Picking one of the crystals of space group P6_3mc by its density

The goal is to find which of 10 crystals of space group P6_3mc has a density of 6.787 g/cm³, within 0.200 g/cm³. The density is calculated with PET-MAD-S 1.6 in UPET, one candidate at a time. The table below shows the known mean atomic mass of each candidate.

| candidate | mean atomic mass (u) |
|---|---|
| HgZnTe2 | 130.3 |
| ZrSi2C3 | 30.6 |
| SiGeO4 | 27.5 |
| Hg2SeS | 128.1 |
| HfSi2C3 | 45.1 |
| TiSi2C3 | 23.3 |
| SnC | 65.4 |
| SiGe3 | 61.5 |
| TiTaC2 | 63.2 |
| HfSiO4 | 45.1 |

Among crystals of space group P6_3mc, a higher mean atomic mass mostly goes with a higher density. This is known from earlier results. It helps us choose the next candidate.

I started with SiGeO4. The calculation gives 2.440 g/cm³.

The result falls short of the target. The next crystal needs a higher mean atomic mass. Hg2SeS fits this with 128.1 u. Its result is 7.609 g/cm³.

This result is too high. So the next candidate should have a lower mean atomic mass. I chose SnC, with a mean atomic mass of 65.4 u. It gives 6.749 g/cm³.

This crystal meets the target. No further candidates need to be checked.